Finding the biaxial strain in the (0001) plane at which SiGe3 (P6_3mc) reaches a chosen maximum zone-centre phonon frequency without LO shift

This section shows how the biaxial strain in the (0001) plane needed for a maximum zone-centre phonon frequency without LO shift of 406.54 cm⁻¹ in SiGe3 (P6_3mc) can be found by calculation. We accept a deviation of 1.00 cm⁻¹ and use PBEsol in GPAW. It should be kept in mind that runs are possible at -2.4, -1.6, -0.8 and 0 % and at no other settings.

We begin at 0 % and obtain 397.88 cm⁻¹. With the first run at an end of the range and its result too low, the remaining candidates lie on one side. −0.8 % is run next and gives 402.80 cm⁻¹. Assuming a straight line through the two most recent points, we expect the target at about −1.41 %. The run at −1.6 %, the nearest available setting, gives 409.69 cm⁻¹. This search finds no suitable setting. The target of 406.54 cm⁻¹ lies between the results of the neighbouring settings −1.6 % and −0.8 %, and both are outside the tolerance. The result of −1.6 %, 409.69 cm⁻¹, is the closer one. If we draw a straight line between the two results, it reaches the target at about −1.23 %.